**Selection by longitudinal speed of sound among crystals of space group P3m1**

Among 13 crystals of space group P3m1, one with a longitudinal speed of sound of 6.74 km/s, within 0.20 km/s, is sought. Candidates are calculated one at a time with PBE in the unnamed plane-wave code. The mean nearest-neighbour distance of each candidate is known from earlier calculations:

```
candidate   mean nearest-neighbour distance (Å)
Si5Sn                                     2.401
Ga2InSbAs2                                2.571
AlBPN                                     1.777
ZnHgO2                                    2.042
InBPN                                     1.828
Si7Ge5                                    2.401
VSiC2                                     1.910
GaBPN                                     1.786
Ga3As2P                                   2.434
Si4GeSn                                   2.425
Mg6TeSe4S                                 2.584
Sn2PbTe2Se                                3.111
MgZnSe2                                   2.511
```

For crystals of space group P3m1, earlier results link a larger mean nearest-neighbour distance mostly to a lower longitudinal speed of sound. The search uses this to choose candidates.

For AlBPN, the first candidate, the longitudinal speed of sound is 10.37 km/s.

The result is too high, so Si5Sn follows, with a larger mean nearest-neighbour distance of 2.401 Å. It yields 6.62 km/s.

The value falls inside the tolerance, so the search stops with this crystal.